The aim is to find the biaxial strain in the (0001) plane that brings the volume per atom of Au4Ru (R-3m) to 17.263 Å³, with a tolerance of 0.010 Å³. Runs were done with SevenNet-0 in SevenNet 0.13.0. Only a fixed set of settings can be used for the runs, namely -0.75, 0, +0.75 and +1.5 %.

The initial run was done at 0 % and yields 17.098 Å³. The value so far is too low. Since stretching a crystal usually gives it more volume, the next run uses +0.75 %, which gives 17.180 Å³. The linear estimate based on the last two points is about +1.51 %. Since +1.5 % is the nearest setting that can be used, it was run next and yields 17.265 Å³. The target of 17.263 Å³ is thus met within tolerance, and the search stops here.